The question here is what pressure brings the lattice parameter c of TaNbC2 (R-3m) to 15.45 Å, to within 0.01 Å. Calculations with r2SCAN in the unnamed code answer it. The settings we could run are 0, 1.5, 3 and 6 GPa. Nothing in between was computed.

Starting at 0 GPa gives 15.50 Å. The value so far is too high. Since pressure usually shortens the lattice parameters, the next run goes to 1.5 GPa, which gives 15.48 Å. Drawing a straight line through the last two results puts the target near 3.8 GPa. I ran the nearest setting, 3 GPa, and got 15.45 Å. That is within the tolerance, so the search stops here.

A summary of each run follows, listed in the order it was done.

```
pressure (GPa),c (Å)
0,15.50
1.5,15.48
3,15.45
```